Search over biaxial strain in the (0001) plane for a chosen volume per atom in MgZn5O6 (P3m1)

Aim: find the biaxial strain in the (0001) plane at which MgZn5O6 (P3m1) has a volume per atom of 11.62 Å³, within 0.01 Å³. Calculations with rigid-ion Morse in LAMMPS 22 Jul 2025. Only the following settings are open for runs: -2, -1, 0, +1 and +2 %.

Run 1, at 0 %, gives 11.70 Å³.

Value too high at this point. Because stretching a crystal usually gives it more volume, the correction points toward -1 %. Run at -1 %: 11.62 Å³.

The target was 11.62 Å³, and this result is within tolerance. Done.